# Tuning the longitudinal speed of sound of Si (diamond) by share of Si replaced by Ge

At which share of Si replaced by Ge does the longitudinal speed of sound of Si (diamond) reach 5.47 km/s, within 0.10 km/s? Calculations with LDA in CP2K answer the question. Calculations are available only at 0, 12.5, 62.5, 87.5 and 100 %.

At 100 %, the first calculation gives 5.13 km/s.

At the first setting, which lies at the edge of the range, the value was too low. The search continues on the only side left, with 87.5 %, and the result is 5.40 km/s. The result is within the tolerance, and with that the search is complete after two runs.